Find the biaxial strain in the (0001) plane for which the volume per atom of GaIn3Se4 (P3m1) equals 27.819 Å³, within 0.060 Å³. The calculations use PBE+D3(BJ) and run in VASP 6.6.1. The allowed settings are -3, -2, -1 and 0 %. We cannot run a calculation at any other setting.

The first run is at -3 %. It gives 27.000 Å³.

The value so far is too low. We know that stretching a crystal usually gives it more volume. So the next setting is -2 %, on the side this points to. It gives 27.409 Å³.

A straight line through the last two runs reaches the target at about -1.0 %. The nearest setting available is -1 %. It gives 27.811 Å³.

That is within the tolerance, and no further run is needed.

We now collect the runs in one table. They appear in the order in which they were made.

| strain (%) | volume per atom (Å³) |
|---|---|
| -3 | 27.000 |
| -2 | 27.409 |
| -1 | 27.811 |